The question addressed here is which pressure gives Zn2Cd4TeS5 (P3m1) a volume per atom of 24.05 Å³, to within 0.06 Å³. Runs are carried out with Stillinger-Weber in LAMMPS 22 Jul 2025. The set of permitted settings is limited to 0, 0.5, 1 and 2 GPa, and any run must use one of these.

A first calculation at 0 GPa returns 24.51 Å³.

The value so far is too high. Since pressure lowers the volume per atom, the next setting lies on the side this indicates, and 1 GPa gives 24.19 Å³.

The step helped but fell short, and so 2 GPa, beyond it, is tried next. It gives 23.89 Å³.

None of the available settings gives a result within tolerance. The nearest is 1 GPa, at 24.19 Å³. The target, 24.05 Å³, lies between the results for the neighbouring settings 1 GPa and 2 GPa, and a straight line between these reaches it at about 1.47 GPa.